We want to find the biaxial strain in the (0001) plane at which AlGa3O6 (R3) has a band gap of 2.997 eV, allowing 0.030 eV either way. Each run is a calculation with PBEsol in FLEUR MaX-R8.1. The geometry of each crystal comes from an earlier relaxation with r2SCAN, a separate method. Runs are available at 0, +1, +2 and +3 % and at no other settings.

Starting at +3 %, the calculation returns 2.772 eV.

The value from the first run, made at the end of the range, is too low. The remaining settings all lie on one side, so +1 % comes next. It yields 3.174 eV.

A linear estimate from the last two runs points to about +1.9 %. The nearest setting available is +2 %, and there the result is 2.982 eV.

We are now close enough to the target of 2.997 eV, and the search is complete after three runs.